At what pressure does FeCl3 (ReO3 type) have a maximum atomic spin moment of 3.49 μB, within 0.01 μB? PBE runs in CP2K 2026.2 are used to find out. Structures come from an earlier relaxation with PBEsol. At 0, 2, 4, 6 and 8 GPa a run is possible, and at no other setting.

A first calculation at 0 GPa returns 3.63 μB. Already at an end of the range, the first run gave a value that is too high. That leaves settings on one side only. Next is 2 GPa, which gives 3.59 μB. The last step went the right way but not far enough. Next comes 4 GPa, further on. It gives 3.56 μB. From the last two runs, a linear estimate gives roughly 8.7 GPa. 8 GPa is the nearest setting on offer, and it yields 3.49 μB. Here the search ends, since the result is within the tolerance.

All runs described above are listed below in the order they were made.

| pressure (GPa) | max. spin moment of an atom (μB) |
|---|---|
| 0 | 3.63 |
| 2 | 3.59 |
| 4 | 3.56 |
| 8 | 3.49 |